Among 9 crystals of space group P-43m that contain tellurium, the one with a longitudinal speed of sound of 3.25 km/s is to be found, to within 0.07 km/s. The candidates are calculated one at a time in VASP with PBEsol. Earlier calculations have provided the volume per atom of all candidates. They are collected in the following table.

| candidate | volume per atom (Å³) |
|---|---|
| Be4TeS3 | 16.021 |
| Be4Te3Se | 20.753 |
| Mg3CdTe4 | 33.591 |
| Na5Li3Te4 | 28.539 |
| Mg3ZnTe4 | 31.996 |
| Cd3HgTe4 | 34.305 |
| MgBe3Te4 | 24.793 |
| Mg3HgTe4 | 33.677 |
| BeHg3Te4 | 30.983 |

The choice of candidates can be guided by earlier results for crystals of space group P-43m that contain tellurium. In those, the longitudinal speed of sound was mostly lower when the volume per atom was larger. The search is started with Be4TeS3. Its longitudinal speed of sound comes out as 6.89 km/s. The result lies above the target. For this reason Mg3HgTe4 is taken next, as its volume per atom is larger (33.677 Å³). A value of 3.33 km/s is obtained. From the last two results, a straight line suggests a volume per atom of about 34.074 Å³. The candidate closest to this is Cd3HgTe4, with 34.305 Å³, and a value of 3.08 km/s is found. The search ends without a match. From the results obtained so far and the rule used to guide the search, the wanted crystal is expected to have a volume per atom between 33.677 Å³ and 34.305 Å³, but none of the untried candidates falls in that range. The closest result, 3.33 km/s, was obtained for Mg3HgTe4.